This section determines the biaxial strain in the (010) plane at which the density of SiO2 (C222_1) reaches 2.10 g/cm³, within 0.01 g/cm³. The question is answered by calculations with PBEsol in VASP 6.6.1. Calculations can be performed only at the following settings: 0, +0.8, +1.6 and +2.4 %.

A first calculation is carried out at 0 % and returns 2.16 g/cm³. It is known that stretching a crystal usually lowers its density. As the value at this stage is too high, the search proceeds to +1.6 %, which gives 2.10 g/cm³. The result is therefore close enough to the target of 2.10 g/cm³, and the search ends after two runs.